## The uniaxial stress of MgZnO2 (P3m1) as a function of strain along [11-20] under uniaxial stress

The goal is a uniaxial stress of 2.473 GPa for MgZnO2 (P3m1), within 0.300 GPa. We vary the strain along [11-20] under uniaxial stress and calculate with rigid-ion Morse in LAMMPS. Calculations are available only at -3, -1.5, +1.5 and +3 %.

We start at +1.5 %. This gives 1.266 GPa.

The current result is too low. It is known that more stretching needs more tensile stress. The search therefore moves to +3 %, which gives 2.340 GPa. This is within the tolerance of the target, so the search stops.